## A screen of crystals that contain aluminium by band gap

This part of the data set asks which of 11 crystals that contain aluminium has a band gap of 7.90 eV, within 0.20 eV. The band gap is calculated for one candidate at a time with mBJ in VASP 6.6.1. The crystal structures had been relaxed with PBE before these calculations were made.

The following table shows the mean atomic mass of all candidates, known in advance.

```
candidate    structure  mean atomic mass (u)
YAlO3           I4/mcm                    33
AlGa3O6            R32                    33
Al2GaSb3            Cm                    81
GaAlSb2           P3m1                    85
ZnAl4CdO8        F-43m                    30
Al3InO6             Cm                    29
Lu2AlGa2N5        I4mm                    59
Al2O3             C2/m                    20
AlBO3             R-3c                    17
AlN          rock salt                    20
Li2Al2TeSe3         C2                    54
```

Among crystals that contain aluminium, earlier results suggest that the band gap mostly falls as the mean atomic mass rises. The search uses this to choose the next candidate.

1. First, AlGa3O6 is calculated. Its band gap is 5.01 eV.
2. Too low, so the next choice is AlBO3, whose mean atomic mass is lower (17 u). The result is 7.92 eV.

With this result the search is complete. It took two runs in total.